### Adjustment of the biaxial strain in the (0001) plane to reach a chosen band gap for Ga3InSeS3 (P3m1)

Target: a band gap of 0.62 eV for Ga3InSeS3 (P3m1), within 0.03 eV. The setting varied is biaxial strain in the (0001) plane, and each run is carried out with optB88-vdW in SIESTA. Runs are possible at -0.8, 0, +0.8 and +1.6 % and at no other setting.

Starting at 0 % gives a value of 0.81 eV.

Since the value is too high and one run gives no sense of direction, +1.6 % is tried next. The result is 0.48 eV.

A linear estimate from the last two results puts the target at roughly +0.92 %, so the next run is at +0.8 %. It gives 0.64 eV.

As this falls within the tolerance, the search is complete after three runs.